The task is to find the strain along [001] under uniaxial stress at which SrC2 (C2/c) has a volume per atom of 18.85 Å³, to within 0.01 Å³. The calculations use MACE-MPA-0+D3(BJ) in MACE. The calculations can be set up for the following settings and no others: -3, -2, -1 and 0 %.

The search begins at -1 %, with a result of 18.76 Å³. It is known that stretching a crystal usually gives it more volume. The value so far is too low, so the next run uses 0 %, with a result of 18.85 Å³. The result lies within the tolerance, and the target of 18.85 Å³ is met after two runs.